# Finding the pressure that gives W (bcc) a target lattice parameter a

This search looks for the pressure that brings the lattice parameter a of W (bcc) to 3.1438 Å within 0.0010 Å, using VASP with r2SCAN. The set of settings that can be run is fixed to 0, 3, 6 and 9 GPa.

We start at 0 GPa and get 3.1724 Å.

The result so far is too high. Since pressure usually shortens the lattice parameters, the next run moves to 3 GPa, which gives 3.1626 Å.

The last two results, joined by a straight line, point to about 8.8 GPa. Running at the nearest available setting, 9 GPa, gives 3.1443 Å.

This is within the tolerance of the target, so the search stops here.

The table below lists every run described above, in the order they were carried out.

```
pressure (GPa)	a (Å)
0	3.1724
3	3.1626
9	3.1443
```